### A search among crystals that contain beryllium for a given density

This search looks among 10 crystals that contain beryllium for one with a density of 6.41 g/cm³, within 0.30 g/cm³. Candidates are calculated one by one with PBE in VASP 6.6.1. All candidates have a known mean atomic mass. The table gives these values.

```
candidate,structure,mean atomic mass (u)
TaBe,CsCl type,95.0
PrBe3Si,R-3m,39.2
Be3CdS2,Pc,33.9
Mg2BeS3,P-3m1,25.6
BeHF3,cubic perovskite,13.4
CaBe2O3,P-6m2,17.7
Be3CdS4,P3m1,33.5
BeAl,NiAs type,18.0
Yb3Be2,Pm-3m,107.4
Be3AgRh4,P-6m2,68.3
```

Earlier results for crystals that contain beryllium show a trend. Those with a higher mean atomic mass mostly have a higher density. We use this to guide the choice. The first candidate is BeHF3. Its density comes out at 2.73 g/cm³. The result is below the target. The next choice is PrBe3Si, with a higher mean atomic mass of 39.2 u. It gives 3.76 g/cm³. Joining the last two results by a straight line points to a mean atomic mass near 105.6 u. Yb3Be2 is nearest among those left, with 107.4 u, and gives 6.36 g/cm³. This crystal meets the target. The search took three runs.